I looked for a crystal among 12 crystals that contain antimony with an effective hole mass of 0.805 mₑ, give or take 0.020 mₑ. Each candidate was calculated in turn with r2SCAN+D3(BJ) in VASP.

Earlier calculations already give the band gap for all candidates. Here they are:

```
candidate       structure  band gap (eV)
Bi2Sb4Te3Se6         C2/m            0.6
BiSb3Te2Se4            Cm            0.7
CaSbAsO6             P312            3.9
Al3GaSb2P2          P-4m2            1.0
Sb4Se3S3             P2/m            0.3
ScSbTeSe2             R3m            0.9
Bi4Sb2Te3Se4S2        P-1            0.9
LiSbSe2              R-3m            0.8
Al2SbAs             P-4m2            1.1
In2Sb2SeS              Pm            1.1
SbSCl                Pnma            1.9
In4Sb4Se3S             Cm            1.1
```

Among crystals that contain antimony, a larger band gap has mostly gone with a larger effective hole mass in earlier results, so I let that guide which candidate to try.

The search starts at Bi4Sb2Te3Se4S2, whose effective hole mass is 0.547 mₑ. To bring the value up I chose In2Sb2SeS, with a larger band gap (1.1 eV). It gives 0.799 mₑ. This crystal is the match, and the search is finished after two runs.